# Pressure and the lattice parameter a of ReMoS4 (P-3m1)

We seek the pressure at which ReMoS4 (P-3m1) has a lattice parameter a of 3.1636 Å, within 0.0010 Å. The answer comes from rev-vdW-DF2 calculations in VASP 6.6.1. The calculations can be done at 0, 0.5, 1 and 1.5 GPa only.

A first run at 0 GPa gives 3.1724 Å. A value that is too high calls for a change of setting. Since pressure usually shortens the lattice parameters, the change went toward 1 GPa. This gave 3.1599 Å. A linear estimate from the last two runs points to about 0.70 GPa. We run the closest setting, 0.5 GPa, and get 3.1660 Å. The search stops here with no match. The results for 0.5 GPa and 1 GPa enclose the target of 3.1636 Å, but neither is close enough. Of the two, 0.5 GPa is closer, with 3.1660 Å. A linear estimate puts the target at about 0.70 GPa.